Candidates: 15 films with (110) faces. Target surface energy: 1.60 J/m², within 0.09 J/m². Method: PBEsol in VASP, one candidate at a time. Earlier calculations give the mean nearest-neighbour distance of each candidate:

```
candidate       crystal structure    film  mean nearest-neighbour distance (Å)
Al2CuIr(110)                 Cmme   4.3 Å                                 2.49
Ba2AgSb(110)              Heusler  11.6 Å                                 3.45
Al2NiPt(110)               P4/mmm   6.3 Å                                 2.50
Nb2VCN2(110)               I4/mmm   8.6 Å                                 2.08
AlCu(110)                  P4/mmm  11.8 Å                                 2.56
GeBiTe2(110)                 P2/m   9.2 Å                                 2.89
MnCoNi2B2(110)               Fmm2   3.6 Å                                 1.96
ZnNi(110)                  P4/mmm   5.7 Å                                 2.44
V2FeRu(110)                P4/mmm   4.1 Å                                 2.32
Mg4ZnO5(110)                 I4/m   4.7 Å                                 2.00
AlSb(110)             zinc blende  19.6 Å                                 2.66
VNiP(110)            half-Heusler   9.5 Å                                 2.28
HgCdTe2(110)               Pmc2_1  11.9 Å                                 2.77
EuS(110)                rock salt   4.0 Å                                 2.72
Fe3Sn(110)                  Fm-3m   8.4 Å                                 2.48
```

For films with (110) faces, mean nearest-neighbour distance and surface energy tend to move in opposite directions. Earlier results show a larger mean nearest-neighbour distance mostly paired with a lower surface energy. This steers the choice.

Ba2AgSb(110) is calculated first. It gives 0.49 J/m². The result falls short of the target. So the search moves to a smaller mean nearest-neighbour distance, picking GeBiTe2(110) (2.89 Å). The result is 0.24 J/m². The result for GeBiTe2(110) moved away from the target. This goes against the rule of thumb. The mean nearest-neighbour distance alone does not decide the outcome. We are below the target, which points to a smaller mean nearest-neighbour distance. The next candidate is VNiP(110), with a mean nearest-neighbour distance of 2.28 Å, and it gives 1.62 J/m². This is the crystal sought. The search ends.